At which strain along [001] under uniaxial stress does GaInN2 (P-4m2) reach a uniaxial stress of −1.17 GPa, within 0.30 GPa? Runs with SevenNet-0 in SevenNet answer this. The grid of settings is fixed at -2.4, -1.2, +1.2 and +2.4 %, so every run has to use one of these.

Starting at +2.4 %: 2.99 GPa. Current result: too high. Because more stretching needs more tensile stress, +1.2 % is the setting to try next. The run gives 1.45 GPa. Straight-line estimate: −0.8 %. Next run at −1.2 %, the nearest available, returns −1.32 GPa. That meets the target of −1.17 GPa within tolerance. Search closed after three runs.

The table gives all runs described here, in chronological order.

```
strain (%)  uniaxial stress (GPa)
2.4                          2.99
1.2                          1.45
−1.2                        −1.32
```